### Which biaxial strain in the (0001) plane yields the wanted volume per atom for Al3CoNi (R3m)

Runs with EAM in LAMMPS 22 Jul 2025 search for the biaxial strain in the (0001) plane that brings the volume per atom of Al3CoNi (R3m) to 12.623 Å³, within 0.030 Å³. The available settings are -3, -2, -1 and 0 %, and nothing in between can be run.

Run one: 0 %, giving 13.140 Å³. Because stretching a crystal usually gives it more volume, a value that is too high calls for a move toward -1 %. There the result is 12.963 Å³. A straight line through the last two runs reaches the target near -2.9 %. The nearest available setting is -3 %, which gives 12.614 Å³. Close enough to 12.623 Å³. The search stops after three runs.